Using UPET 0.3.1 with PET-MAD-S 1.6, we search for the biaxial strain in the (001) plane at which the volume per atom of MgSiO3 (C2/c) equals 10.33 Å³ to within 0.04 Å³. For this question, results are available only for -3, -1.5, 0, +1.5 and +3 %.

The first run, at 0 %, gives 10.76 Å³. We know that stretching a crystal usually gives it more volume. With the current value too high, this points to -3 % as the next setting, and the run there gives 10.35 Å³. This value is close enough to the target, so the search is finished.